Searching among films with (11-20) faces for a crystal with a chosen ionisation energy

Calculations at the PBE level in CP2K are used here to find, one by one, which of 11 films with (11-20) faces has an ionisation energy of 5.6 eV, within 0.1 eV. From earlier calculations, band gap is already known for each candidate:

| candidate | crystal structure | film | band gap (eV) |
|---|---|---|---|
| CdPbTe2(11-20) | R-3m | 9.0 Å | 0.72 |
| MgCdSeS(11-20) | R3m | 8.4 Å | 2.17 |
| Ca3Se2S(11-20) | P-6m2 | 6.1 Å | 1.80 |
| In2CO(11-20) | P3m1 | 3.7 Å | 0.36 |
| CdHgTeS(11-20) | R3m | 4.5 Å | 1.61 |
| ZnHgSe2(11-20) | R3m | 6.3 Å | 1.15 |
| GaInAsP(11-20) | P3m1 | 8.1 Å | 1.30 |
| RbTlSnF6(11-20) | P3m1 | 6.2 Å | 4.83 |
| Pb3TeSeS(11-20) | P3m1 | 8.9 Å | 1.16 |
| LaTiTaO6(11-20) | P312 | 5.3 Å | 3.10 |
| AlBPN(11-20) | P3m1 | 6.3 Å | 1.95 |

The choice of candidates draws on earlier results for films with (11-20) faces, in which those with a larger band gap mostly show a higher ionisation energy.

1. Starting with RbTlSnF6(11-20), the calculation gives 6.9 eV.
2. Since the result is too high, LaTiTaO6(11-20) is chosen next for its smaller band gap of 3.10 eV, and it gives 7.0 eV.
3. Contrary to the rule of thumb, the value for LaTiTaO6(11-20) lies further off, so band gap does not settle everything. The search goes on from here. Since the result is too high, ZnHgSe2(11-20) is chosen next for its smaller band gap of 1.15 eV, and it gives 5.6 eV.

The search is complete after three runs, since this crystal meets the target.